Sn (diamond): choice of pressure for a target density

At what pressure does the density of Sn (diamond) reach 5.8 g/cm³, within 0.1 g/cm³? Calculations with LDA in VASP answer this. Only 0, 1.5, 3 and 6 GPa can be used as settings.

At 3 GPa, the first result is 6.1 g/cm³.

A value that is too high calls for a change of setting. It is known that pressure raises the density. This points to 1.5 GPa. With 1.5 GPa, the value is 6.0 g/cm³.

A linear estimate from the last two runs puts the target near −1.5 GPa. The run is made at 0 GPa, the closest available setting. The result is 5.8 g/cm³.

That is within the allowed distance from 5.8 g/cm³. The search is complete.